A crystal with a specified minimum direct gap from among crystals of four elements

Among 11 crystals of four elements, we searched for one with a minimum direct gap of 3.43 eV, within 0.10 eV, calculating one candidate at a time with VASP at the r2SCAN level. All calculations were carried out on structures that had been relaxed beforehand using PBE.

The previously known mean atomic masses of the candidates are collected in the following table.

```
candidate           mean atomic mass (u)
K2TaSbO6 (Fm-3m)                      48
Na6IBrO2 (P4/mmm)                     38
Ge2SnTeSe2 (P3m1)                     92
K2SnI3Br3 (Fmm2)                      91
MgZnGe2O6 (Pmc2_1)                    33
KBa4Sb3O (I4/mcm)                    108
ScAl2GaO6 (R3)                        26
ZrMn2SnO6 (R3)                        42
K2Sr2Si2O7 (P-3)                      32
AlGaPN (Pmc2_1)                       35
Ba3CdP2O (P4/mmm)                     86
```

Earlier results for crystals of four elements show that those with a higher mean atomic mass mostly have a smaller minimum direct gap. This guides the choice among the candidates. We began with AlGaPN, whose minimum direct gap comes out as 1.24 eV. With the result below the target, we turned to ScAl2GaO6, whose mean atomic mass of 26 u is lower, and found 4.90 eV. On a linear estimate, the target should be met at a mean atomic mass near 30 u. K2Sr2Si2O7, with a mean atomic mass of 32 u, is the nearest of the remaining crystals and gives 3.73 eV. On a linear estimate from the two most recent results, the target corresponds to a mean atomic mass near 34 u. The closest remaining candidate is MgZnGe2O6, at 33 u. Its result is 2.86 eV. The search therefore concludes without finding a suitable crystal. According to the guiding rule and the values obtained so far, the mean atomic mass of the wanted crystal should lie between 32 u and 33 u, but every untried candidate lies outside this window. The nearest value, 3.73 eV, was found for K2Sr2Si2O7.